The aim is to find the share of Hf replaced by Zr at which the refractive index of HfO2 (Pca2_1) reaches 2.263, within 0.004. Calculations with PBEsol in the unnamed plane-wave code are used to answer this. Calculations are available only at the settings 0, 25, 50, 75 and 100 %.

The search begins at 100 %, where the result is 2.350. First run: extreme setting, value too high. Only the settings on one side remain, so 50 % comes next. Result: 2.308.

The value moved toward the target without reaching it. Continuing in the same direction, a run at 25 % gives 2.287. Since the previous step was in the right direction but too short, the search goes further, to 0 %, where the result is 2.265. That result is within the tolerance, and the search is complete after four runs.